Search for the pressure that gives Se2C (Pa-3) a target density

At which pressure does Se2C (Pa-3) have a density of 3.28 g/cm³? A deviation of up to 0.05 g/cm³ is accepted. The search uses rVV10 calculations run in the unnamed plane-wave code. The set of accessible settings is limited to 0, 1.5, 3 and 6 GPa.

The first run is made at 6 GPa. It gives 4.25 g/cm³. Status: the value is too high. Known relation: pressure raises the density. Next setting: 3 GPa. Result: 3.88 g/cm³. The target is still ahead in the same direction. The run at 0 GPa gives 3.25 g/cm³. The condition is fulfilled. No further runs are needed.